For GaInSb2 (P4/mmm), the mean nearest-neighbour distance depends on the strain along [110] under uniaxial stress. The aim is to find the setting that gives 2.9825 Å within a tolerance of 0.0005 Å, and PET-OMat-S calculations in UPET are used for this. It is assumed that runs are possible at 0, +1, +2 and +3 % and at no other settings.

The first run, at +3 %, gives 2.9799 Å. The first run was made at the extreme setting, and the value obtained is too low. Only settings on one side remain, so +1 % is taken next. It gives 2.9857 Å. From a linear estimate based on the last two results, the target should be reached near +2.1 %. The run is therefore made at +2 %, the closest setting available, and 2.9826 Å is obtained. The target of 2.9825 Å is thus met within the tolerance, and the search is complete after three runs.